We seek, among 10 crystals of space group I-42m, one whose band gap is 1.305 eV within 0.100 eV, calculating the band gap of one candidate at a time with LDA in VASP.

Earlier calculations give the following values of mean nearest-neighbour distance for the candidates.

| candidate | mean nearest-neighbour distance (Å) |
|---|---|
| Cu2HgSnSe4 | 2.4273 |
| TaW14Mo | 2.5648 |
| NaAg2PS4 | 2.2441 |
| Hf3TiO8 | 1.9609 |
| Zn2GeSe4 | 2.3851 |
| EuTi2PbO6 | 2.0634 |
| SrCaTi2O6 | 2.0401 |
| NbGa4Fe2WGe4 | 2.5049 |
| LaAl2BiO6 | 2.0005 |
| Cu3SbTe4 | 2.5503 |

The choice is guided by earlier results for crystals of space group I-42m, in which those with a larger mean nearest-neighbour distance mostly have a smaller band gap. First candidate: Hf3TiO8, with a band gap of 3.352 eV. Too high, so a crystal with a larger mean nearest-neighbour distance is next: Zn2GeSe4, with mean nearest-neighbour distance 2.3851 Å. It gives 1.310 eV. The result matches the target 1.305 eV, so this is the crystal looked for. The search stops after two runs.